ZnO (rock salt): the biaxial strain in the (110) plane that gives a chosen volume per atom

The volume per atom of ZnO (rock salt) is to be brought to 10.096 Å³, within 0.010 Å³, by choosing the biaxial strain in the (110) plane. The calculations use SevenNet with SevenNet-l3i5. Calculations can be done at -3, -2, -1 and 0 % and at no other setting.

Starting at 0 %, the result is 10.204 Å³.

It is known that stretching a crystal usually gives it more volume. With the current value too high, the search continues at -2 %, which yields 10.001 Å³.

By a linear estimate from the last two runs, the target lies at about -1.1 %. The next run is at -1 %, the nearest available setting, and gives 10.100 Å³.

This agrees with 10.096 Å³ to within the tolerance, and the search is complete.